Out of 11 crystals of two elements, we want the one with a band gap of 6.046 eV, within 0.200 eV. Calculations use mBJ in VASP and treat one candidate at a time. Before the calculations, all structures were relaxed with a different method, PBE. As a guide we use the mean atomic mass, known for all candidates and listed below.

```
candidate	structure	mean atomic mass (u)
SiGe7	Pmm2	67.06
GeTe	R3m	100.11
SiO2	C2/c	20.03
ZrO2	fluorite	41.07
GeO2	Pbcn	34.88
AlSb	zinc blende	74.37
HfO2	Pca2_1	70.16
InN	zinc blende	64.41
NaO	P-62m	19.49
TiO2	P4_2/mnm	26.62
PbS	wurtzite	119.63
```

Previous results for crystals of two elements indicate that the band gap is mostly smaller when the mean atomic mass is higher. That helps us choose among the candidates.

The first calculation, for PbS, gives 2.148 eV.

With the value too low, the next choice is HfO2, which has a lower mean atomic mass of 70.16 u and gives 6.022 eV.

That makes it the crystal we set out to find.